## Matching a target bulk modulus within crystals that contain vanadium

One at a time, candidates from 12 crystals that contain vanadium are calculated with PET-OMAD-S in UPET, until one shows a bulk modulus of 211.65 GPa within 7.00 GPa. The table below lists the formation energy of every candidate, taken from earlier calculations.

| candidate | structure | formation energy (eV/atom) |
|---|---|---|
| TaNb3V2N6 | P-62m | -1.330 |
| Zr2V2ReW | C2/m | -0.205 |
| TaVWP3 | Cm | -0.819 |
| ZrVN | P4/nmm | -1.321 |
| V10SiPbB4 | I422 | -0.483 |
| Ti4V3N7 | C2/m | -1.631 |
| ZrVPd2Si4 | Pmmm | -0.582 |
| TiTa2VSi4 | Pmm2 | -0.418 |
| Ti3V2N5 | R-3m | -1.649 |
| Sr2VInS6 | Pmm2 | -1.184 |
| ScTi6V | P-6m2 | 0.107 |
| Zr2Nb2VN5 | R3m | -1.472 |

Earlier results for crystals that contain vanadium show that those with a higher formation energy mostly have a lower bulk modulus. This guides the choice of the next candidate. The search starts with ZrVPd2Si4, whose bulk modulus comes out as 161.44 GPa. To bring the value up, a crystal with a lower formation energy is chosen: TaVWP3, at -0.819 eV/atom. It gives 204.79 GPa. This crystal is the one that was looked for, so the search ends after two runs.